Al5GaN6 (P31m): biaxial strain in the (10-10) plane needed for a given band gap

Looking for the biaxial strain in the (10-10) plane that gives Al5GaN6 (P31m) a band gap of 5.17 eV (within 0.02 eV). Using mBJ in VASP. Geometry came from an earlier relaxation with LDA, not with the method used here. The available settings are -1, 0, +1 and +2 %. Nothing in between can be run.

At +1 % the value is 5.00 eV. Value too low so far. Direction unknown, so tried +2 %. Got 4.79 eV. By a straight line through the last two points, the target lies at about +0.2 %. The run at 0 %, the closest setting available, gives 5.10 eV. Good direction. Not enough. Tried -1 %: 5.17 eV. That is within the tolerance. We stop here.

Run list, oldest first:

```
strain (%)  band gap (eV)
1                    5.00
2                    4.79
0                    5.10
-1                   5.17
```